Which pressure gives Ge6TeSe5 (C2/m) a lattice parameter a of 13.1010 Å within 0.0300 Å? Calculations with PET-OMat-S in UPET answer this. No settings other than 0, 2, 4 and 8 GPa can be run.

The search begins at 0 GPa, with a result of 13.4583 Å. The value so far is too high. Since pressure usually shortens the lattice parameters, the next run uses 2 GPa, which gives 13.2552 Å. The last two runs, joined by a straight line, point to about 3.5 GPa. At 4 GPa, the nearest setting available, the result is 13.1208 Å. This is within the tolerance, so the search ends after three runs.